## Finding a chosen basal-plane lattice thermal conductivity at 300 K among crystals of space group P3m1

The aim is to find, among 9 crystals of space group P3m1, a crystal whose basal-plane lattice thermal conductivity at 300 K is 98.67 W/(m K), to within 3.00 W/(m K). Candidates are calculated one after the other using PBEsol in GPAW. Earlier calculations already give the transverse speed of sound for every candidate, as listed here.

| candidate | transverse speed of sound (km/s) |
|---|---|
| Al3As2P | 3.5 |
| ZnCdSeS | 2.1 |
| GaAlAs2 | 3.0 |
| AlGaBAs3 | 3.3 |
| InAlN2 | 3.6 |
| Zn2TeS | 2.3 |
| TiSi2C3 | 4.8 |
| ZrGeC2 | 3.1 |
| ZrSiC2 | 3.4 |

Earlier results for crystals of space group P3m1 show that those with a higher transverse speed of sound mostly have a higher basal-plane lattice thermal conductivity at 300 K, which helps guide the choice.

The first crystal calculated is Zn2TeS. Its basal-plane lattice thermal conductivity at 300 K is 10.79 W/(m K). That is too low, so the next candidate has a higher transverse speed of sound: InAlN2, with 3.6 km/s. It gives 98.08 W/(m K). The result falls within the tolerance, so this crystal is the answer and no more candidates need checking.